The task is to determine the strain along [010] under uniaxial stress that brings the minimum direct gap of YAl2In2N5 (Cm) to 1.39 eV within 0.01 eV. All runs use PBE in VASP. Calculations can be carried out for -2, -1, 0, +1 and +2 % only, and at no other setting.

At +1 %, the first result is 1.36 eV. The result is below the target. A second run at −1 % is needed to see which way to go, and it gives 1.28 eV.

The last two runs, joined by a straight line, give an estimate of about +1.7 %. The next run is at +2 %, the nearest setting available, and gives 1.39 eV. The result meets the target of 1.39 eV within tolerance. The search ends after three runs.